Among 11 crystals that contain silicon, I searched for one with a mean nearest-neighbour distance of 1.81 Å, within 0.03 Å. The calculations used r2SCAN in VASP 6.6.1, one candidate per run.

The mean atomic mass is already known for each candidate. Here it is:

| candidate | structure | mean atomic mass (u) |
|---|---|---|
| Fe3Co4Ni2Si3 | P-3m1 | 50.4 |
| Si5GeP8 | Cc | 32.9 |
| SiGe | P-6m2 | 50.4 |
| W2SiGe | Cmmm | 117.1 |
| W2MoSi4Ge2 | Fmm2 | 80.1 |
| HfTi2WSi4 | Pm | 71.3 |
| HfSiGeSnO8 | I-4 | 43.8 |
| SiGeO4 | F-43m | 27.5 |
| Mg4SiGeO8 | P3m1 | 23.3 |
| MgZnSiGeO6 | Cc | 28.6 |
| HfSiS4 | I4_1/amd | 55.8 |

Earlier results tell us something about crystals that contain silicon. When the mean atomic mass is higher, the mean nearest-neighbour distance is mostly larger too. I relied on that. The search began with HfTi2WSi4. That gives 2.49 Å. The result is above the target. I moved to a crystal with a lower mean atomic mass, Mg4SiGeO8 with 23.3 u. It comes out at 1.80 Å. That matches the target of 1.81 Å. The search ends with this crystal, after two runs.